### The share of Cu replaced by Ag at which GaCu6Sn (P-6m2) reaches the mean nearest-neighbour distance I was after

Using PBEsol in the unnamed plane-wave code, I looked for the share of Cu replaced by Ag at which the mean nearest-neighbour distance of GaCu6Sn (P-6m2) equals 2.87 Å to within 0.02 Å. Only the following settings could be computed: 0, 33.3, 66.7, 83.3 and 100 %.

I began with 33.3 %, which gives 2.59 Å.
The value is below the target. With only one point I cannot yet tell the direction, so my second run is at 83.3 %, giving 2.82 Å.
A straight line through the last two runs reaches the target at about 94 %. The nearest setting available is 100 %, and it gives 2.88 Å.
Since this is within the tolerance, there was no need for another run.